We searched for the biaxial strain in the (001) plane at which the band gap of Ga2In2AsP3 (Pm) equals 0.59 eV to within 0.01 eV. All runs used r2SCAN+rVV10 as implemented in VASP. Calculations are available only at -0.75, 0, +0.75 and +1.5 %.

The first run, at 0 %, gave 0.67 eV.
The value was too high, but one run cannot show the direction. We therefore ran a second calculation at +1.5 % and obtained 0.59 eV.
This meets the tolerance. In total, the search required two runs.